## Crystals of space group P3m1 that contain ruthenium: picking a crystal with the desired density of states near the Fermi level

The target is a density of states near the Fermi level of 1.40 states/eV per atom, with a tolerance of 0.04 states/eV per atom, among 9 crystals of space group P3m1 that contain ruthenium. Each candidate is calculated separately with PBEsol in Quantum ESPRESSO. The crystal structures were relaxed with PBE beforehand, and these calculations use those geometries. Every candidate has a known mean atomic mass, shown in the following table.

\begin{tabular}{lr}
\hline
candidate & mean atomic mass (u) \\
\hline
CoNiRu & 73 \\
HfTiRuN3 & 62 \\
NiIrRu & 117 \\
CrRuN2 & 45 \\
RuW3N4 & 89 \\
RuWN2 & 78 \\
CoRu & 80 \\
RuMoN2 & 56 \\
RuMo & 99 \\
\hline
\end{tabular}

In earlier results for crystals of space group P3m1 that contain ruthenium, the mean atomic mass and the density of states near the Fermi level mostly rise together. A higher mean atomic mass therefore points to a higher density of states near the Fermi level, and that guides the choice. The first candidate is CrRuN2, with a density of states near the Fermi level of 0.44 states/eV per atom. To bring the value up, the next candidate has a higher mean atomic mass: RuMo (99 u). The result is 0.90 states/eV per atom. The last result lies below the target. Going to a higher mean atomic mass, the choice is NiIrRu with 117 u, giving 1.41 states/eV per atom. That is within the tolerance, so this crystal is the one being looked for.